Runs with PBEsol in VASP 6.6.1 search for the biaxial strain in the (100) plane that brings the minimum direct gap of SiGeSn2O8 (I-4) to 1.44 eV, within 0.01 eV. Runs are possible only at -0.75, 0, +0.75 and +1.5 %.

The first run, at -0.75 %, gives 1.66 eV.

Already at an end of the range, the first run gave a value that is too high. That leaves settings on one side only. Next is 0 %, which gives 1.61 eV.

That step moved toward the target, not far enough. A run at +0.75 % yields 1.52 eV.

From the last two runs, a linear estimate gives roughly +1.42 %. +1.5 % is the nearest setting on offer, and it yields 1.44 eV.

Close enough to 1.44 eV. The search stops after four runs.